Finding the strain along [100] under uniaxial stress at which SrHfO3 (I4/mcm) reaches a given density

Consider SrHfO3 (I4/mcm). Calculations with PET-OMat-S in UPET 0.3.1 are used to find the strain along [100] under uniaxial stress at which its density equals 7.415 g/cm³, to within 0.005 g/cm³. In this exercise the calculations can be carried out only at the settings 0, +0.75, +1.5 and +2.25 %, so the answer must be chosen from among these values.

A first calculation at 0 % yields 7.509 g/cm³. At this stage the value is too high. It is known that stretching a crystal usually lowers its density, and so the setting +1.5 % should bring the value closer to the target. The run gives 7.448 g/cm³. The straight line through the two latest runs meets the target at about +2.31 %. Taking the nearest available setting, +2.25 %, we find 7.418 g/cm³. The result lies within the tolerance, and the search for 7.415 g/cm³ is complete after three runs.

All of the runs described above appear in the following table, kept in their original order.

| strain (%) | density (g/cm³) |
|---|---|
| 0 | 7.509 |
| 1.5 | 7.448 |
| 2.25 | 7.418 |